### Finding among crystals that contain sulfur a crystal with a target maximum zone-centre phonon frequency without LO shift

The exercise asked which of 11 crystals that contain sulfur had a maximum zone-centre phonon frequency without LO shift of 1152 cm⁻¹, within 20 cm⁻¹. The maximum zone-centre phonon frequency without LO shift was calculated with PET-OMat-S in UPET 0.3.1, one candidate at a time.

The table below listed the candidates with their mean atomic mass, which was known before the search began.

```json
[
  {"candidate": "Cd3PbSe2S2", "structure": "Pm", "mean atomic mass (u)": 95.81},
  {"candidate": "Be3HgTe2S2", "structure": "P3m1", "mean atomic mass (u)": 68.37},
  {"candidate": "Ti3SeS2", "structure": "P-6m2", "mean atomic mass (u)": 47.78},
  {"candidate": "Al3Fe3S4O4", "structure": "R3m", "mean atomic mass (u)": 31.48},
  {"candidate": "CoSO4", "structure": "Cmcm", "mean atomic mass (u)": 25.83},
  {"candidate": "Cd5SnSe4S2", "structure": "P3m1", "mean atomic mass (u)": 88.40},
  {"candidate": "MgS", "structure": "zinc blende", "mean atomic mass (u)": 28.18},
  {"candidate": "BaLa3P3S", "structure": "P-6m2", "mean atomic mass (u)": 84.88},
  {"candidate": "Cu6Te2SeS3", "structure": "P3m1", "mean atomic mass (u)": 67.64},
  {"candidate": "Ti4BS2N", "structure": "P-3m1", "mean atomic mass (u)": 35.05},
  {"candidate": "Mg3SeS2", "structure": "I4/mmm", "mean atomic mass (u)": 36.00}
]
```

Earlier data on crystals that contain sulfur showed a higher mean atomic mass mostly paired with a lower maximum zone-centre phonon frequency without LO shift. The next candidate was chosen with this in mind.

We began with Cu6Te2SeS3 and obtained 327 cm⁻¹. The last value fell short of the target, so CoSO4, with its lower mean atomic mass of 25.83 u, was calculated next, giving 1152 cm⁻¹. This crystal fell within the tolerance, so the search was complete after two runs.